**The search for a given minimum direct gap among crystals of space group I4/m that contain oxygen**

Among 8 crystals of space group I4/m that contain oxygen, one with a minimum direct gap of 1.6 eV within 0.1 eV is sought. Candidates are calculated one after the other with PBEsol+U using SIESTA 5.4.2. The calculations were performed on crystal structures that had first been relaxed with PBE. The table below gives the mean atomic mass of the candidates, known before the search begins.

| candidate | mean atomic mass (u) |
|---|---|
| Sr2TiSnO6 | 43.78 |
| Sr2ZrTiO6 | 41.03 |
| PbZrO3 | 69.28 |
| HfPbO3 | 86.74 |
| Sr2TiPbO6 | 52.63 |
| Sr2HfTiO6 | 49.76 |
| PbTiO3 | 60.61 |
| SnPbO3 | 74.78 |

Among crystals of space group I4/m that contain oxygen, a higher mean atomic mass has generally been found to accompany a smaller minimum direct gap in earlier results. The selection of candidates is guided accordingly. Starting with Sr2ZrTiO6, the calculated minimum direct gap is 2.8 eV. Since the result exceeds the target, the next candidate is chosen with a higher mean atomic mass. This is SnPbO3, with a mean atomic mass of 74.78 u, and its calculation yields 1.6 eV. As this value is within the tolerance of the target, the search is concluded, and this crystal is the one sought.